Which of 14 crystals that contain hafnium has a formation energy of -2.10 eV/atom, within 0.10 eV/atom? We calculate the formation energy one candidate at a time with PBEsol in VASP. From earlier calculations we already know the mean nearest-neighbour distance of every candidate. The table collects these values.

| candidate | mean nearest-neighbour distance (Å) |
|---|---|
| Hf3Si3N8 (R3) | 1.8034 |
| ZrHf3Si4Se4 (I4mm) | 2.6526 |
| HfTi2RuO8 (C2/m) | 1.9655 |
| ZrHf5N6 (C2/m) | 2.2296 |
| Zr2HfC (P6_3/mmc) | 2.5170 |
| Hf2TiVO8 (C222) | 1.9544 |
| ZrHfS4 (Pmmn) | 2.5236 |
| HfSn3O8 (Cm) | 1.9913 |
| BaHf2SnO6 (P4/mmm) | 2.2262 |
| HfCoPdSi2 (Cmme) | 2.3835 |
| Hf2GaC (R-3m) | 2.4131 |
| HfNbRuN3 (P3m1) | 2.1638 |
| Hf2TiVSi8 (Cm) | 2.5004 |
| Hf3Sn3O2 (P-62m) | 2.4106 |

Earlier results on crystals that contain hafnium guide the search. In that group, crystals whose mean nearest-neighbour distance is larger mostly have a higher formation energy.

1. Zr2HfC comes first. Its formation energy is -0.47 eV/atom.
2. Too high, so we turn to a smaller mean nearest-neighbour distance and pick HfSn3O8 (1.9913 Å). The result is -2.11 eV/atom.

The result satisfies the target -2.10 eV/atom, so the search ends here. It takes two runs.